**A crystal with the wanted minimum direct gap among crystals of space group Cmmm**

The task is to find, among 9 crystals of space group Cmmm, one whose minimum direct gap is 0.839 eV, within 0.090 eV. I calculate candidates one by one with PBE+D3(BJ) in CP2K 2026.2. Earlier calculations give the mean nearest-neighbour distance for each candidate, listed below.

```
candidate  mean nearest-neighbour distance (Å)
AuBiCl4                                   2.69
SiGeO4                                    1.82
SiSn3O8                                   1.92
SiTeO4                                    1.88
K2BiSbF12                                 2.08
SnTeO4                                    2.12
AuBiBr4                                   2.82
SnSiO4                                    1.85
AuBiF4                                    2.32
```

The choice follows a trend from earlier results for crystals of space group Cmmm: a larger mean nearest-neighbour distance mostly comes with a smaller minimum direct gap. For SnSiO4, the first candidate, the minimum direct gap comes out at 1.699 eV. That is too high, so I take a crystal with a larger mean nearest-neighbour distance next: SnTeO4, whose mean nearest-neighbour distance is 2.12 Å. It gives 1.635 eV. The value is too high. Next is AuBiCl4, with a larger mean nearest-neighbour distance of 2.69 Å, and it gives 0.849 eV. This meets the target 0.839 eV within the tolerance, and the search ends with this crystal.